A search of crystals of 5 elements by band gap

There are 11 crystals of 5 elements to choose from. The target is a band gap of 1.7 eV, with a tolerance of 0.1 eV. The candidates are calculated one after another with PBEsol in the unnamed plane-wave code.

We begin with known values. The following table gives the formation energy of each candidate from earlier calculations.

| candidate | formation energy (eV/atom) |
|---|---|
| BaSrHfPbO6 (P4_2/mmc) | −2.5568 |
| Ca3Ag2AuSb2P (Pm) | −0.7680 |
| ZrHfGa2P4F2 (Imm2) | −0.9853 |
| BaTa2Al2Pb3O12 (I4mm) | −2.4760 |
| Ba4ZrHfPb2O12 (I4/mmm) | −2.5778 |
| Na2LiLu3Rh3Sb3 (Imm2) | −0.6414 |
| ZrTi2VSi6Ge2 (C222) | −0.5612 |
| Zn2AlAgSe3S (Cm) | −0.6543 |
| BaSr2CaSb2O (I4mm) | −1.6094 |
| SrHfTiPbO6 (Pmmm) | −2.8721 |
| BaSrZrTiO6 (Pm) | −3.2836 |

The choice of candidate follows earlier results. For crystals of 5 elements, the band gap mostly falls as the formation energy rises.

First, Na2LiLu3Rh3Sb3 is calculated. The result is 0.2 eV. This result is too low. So the next candidate should have a lower formation energy. I chose BaTa2Al2Pb3O12, with a formation energy of −2.4760 eV/atom. It gives 1.6 eV. This crystal meets the target. No further candidates need to be checked.